This example asks at which biaxial strain in the (001) plane the minimum direct gap of ZrHf2TiO8 (P-4m2) equals 2.362 eV, to within 0.005 eV. We answer it by calculations in VASP with LDA. Calculations are available only at the following settings: 0, +0.8, +1.6 and +2.4 %.

At +2.4 %, the first calculation gives 2.333 eV.

Since the first run already sat at one end of the range of settings and its value was too low, the remaining candidates all lie on one side of it. Of these, +1.6 % comes next, and it gives 2.362 eV. The search therefore ends after two runs, since the result is within the tolerance.